# Finding the biaxial strain in the (0001) plane that gives MgZn7S8 (P3m1) a target band gap

For MgZn7S8 (P3m1), we search for the biaxial strain in the (0001) plane that gives a band gap of 3.21 eV within 0.02 eV, using HSE06@PBE in GPAW 26.7.0. The calculations start from structures already relaxed with PBE. Runs exist only at the following settings: 0, +1, +2 and +3 %.

A first run at +3 % returns 3.02 eV. The search opens at the extreme setting, and the result falls short of the target. Settings on one side are all that is left, and the next run, at +1 %, yields 3.26 eV. Runs at +1 % and +3 % lie on either side of the target. The next run, at +2 % between them, returns 3.14 eV. No setting meets the target. The results at +1 % and +2 %, two neighbouring settings, bracket 3.21 eV, but neither lies within the tolerance. The closest is +1 %, with 3.26 eV, and a straight line between the two results reaches the target at about +1.4 %.